The exercise asked at which pressure the mean nearest-neighbour distance of Al4Cu (Ccce) reached 2.388 Å, within 0.004 Å. Calculations with PBEsol in the unnamed plane-wave code were used to answer it. Runs could be carried out only at 0, 2.5, 5, 7.5 and 10 GPa, so the search was restricted to these settings.

A first run was made at 0 GPa. It gave 2.442 Å. The result so far was too high. Since pressure usually brings the atoms closer together, the next run used 5 GPa, which gave 2.402 Å. Drawing a straight line through the last two results, we estimated the target at about 6.8 GPa. We ran at 7.5 GPa, the nearest available setting, and obtained 2.386 Å. The value was within the tolerance of the target, which ended the search.

For reference, the runs were tabulated as follows, in the sequence in which they were performed.

```
pressure (GPa)  mean nearest-neighbour distance (Å)
0                                             2.442
5                                             2.402
7.5                                           2.386
```